# The volume per atom of InCuAg2Au (R3m) as a function of pressure

The aim is to find the pressure that brings the volume per atom of InCuAg2Au (R3m) to 17.549 Å³ within 0.050 Å³, using PET-MAD-S 1.6 calculations performed in UPET 0.3.1. The available runs are restricted to the settings 0, 2, 4 and 6 GPa.

At 2 GPa, the first run yields 17.171 Å³. The last value was too low. Because pressure lowers the volume per atom, the search continued at 0 GPa, where the value is 17.549 Å³. This lies within the tolerance, and the search is complete after two runs.